# How shear strain between [11-20] and [1-100] controls the minimum direct gap of GaP (R-3m)

Goal of this search: a minimum direct gap of 1.15 eV for GaP (R-3m), with a tolerance of 0.01 eV. The setting varied is shear strain between [11-20] and [1-100]. Calculations use PBEsol in VASP. We may pick from 0, +1.5, +3 and +4.5 %. No other setting can be run.

We start at +4.5 %. The result is 0.95 eV. The first run used the setting at one end of the range. Its result was too low. Only settings on one side remain, so +1.5 % comes next. It gives 1.09 eV.

The linear estimate from the last two runs is +0.2 %. Nearest to that is 0 %, which gives 1.15 eV. Close enough. The target of 1.15 eV is reached, and the search ends after three runs.

All runs so far appear in the next table. They are given in the order in which they were made.

| strain (%) | minimum direct gap (eV) |
|---|---|
| 4.5 | 0.95 |
| 1.5 | 1.09 |
| 0 | 1.15 |